The task was to find the share of P replaced by As that brought the longitudinal speed of sound of Be2SiGeP4 (I-4) to 7.92 km/s, within 0.10 km/s. Each run was a PBEsol calculation done in GPAW. We could only run calculations at 0, 25, 50, 75 and 100 %, so we limited the search to these settings.

As a starting point we chose 100 %. The result was 5.82 km/s. We had started at one end of the range, and the result there was already too low. Because no setting lay further out on that side, the search could only continue in the other direction. The next run used 75 % and returned 6.20 km/s. We had moved the right way but not far enough. The next run, further on at 50 %, gave 6.64 km/s.

The direction was right and the step too small. A run further on, at 25 %, gave 7.18 km/s. Still short of the target, we kept going in the same direction to 0 %. The result was 7.86 km/s. This was within the tolerance, so the search stopped here.